Finding the biaxial strain in the (0001) plane that gives ZrO (P-62m) a chosen mean nearest-neighbour distance

The question here is which biaxial strain in the (0001) plane gives ZrO (P-62m) a mean nearest-neighbour distance of 2.220 Å, to within 0.001 Å. Calculations with BLYP, run in SIESTA, are used to answer it. The possible settings for a run are limited to 0, +0.5, +1 and +1.5 %, so the answer has to be found among these values.

We begin at 0 %, which yields 2.215 Å. So far the result is too low. It is known that stretching a crystal usually moves its atoms apart. The search therefore continues with +0.5 %, and the calculation returns 2.220 Å. The deviation from the target is now within the tolerance. The search therefore ends after two runs.